The aim is to find the share of Zr replaced by Ti at which Zr3HfO8 (I-42m) has a volume per atom of 10.52 Å³, within 0.05 Å³. Method: PET-OMAD-S in UPET 0.3.1. Calculations can be done at 0, 33.3, 66.7 and 100 % and at no other setting.

At 33.3 % the result is 10.83 Å³. Too high. One point gives no direction, so the next run is at 100 %, with 10.01 Å³.

A linear estimate from the last two runs puts the target near 59 %. The closest setting, 66.7 %, gives 10.51 Å³. The result lies within the tolerance, so no further run is needed.